Exercise: adjusting the pressure to set the maximum atomic spin moment of LiVSe2 (R-3m)

Using the unnamed code with PBEsol, we search for the pressure at which the maximum atomic spin moment of LiVSe2 (R-3m) equals 1.778 μB within 0.004 μB. The set of available settings is limited to 0, 2, 4 and 6 GPa.

The first calculation is made at 4 GPa and gives 1.754 μB. Since the value is too low and one run cannot indicate the direction, we try 6 GPa next. This gives 1.718 μB. A linear estimate from the last two runs puts the target at about 2.7 GPa. The nearest setting we can use is 2 GPa, giving 1.778 μB. This result is close enough to the target, so no further runs are needed.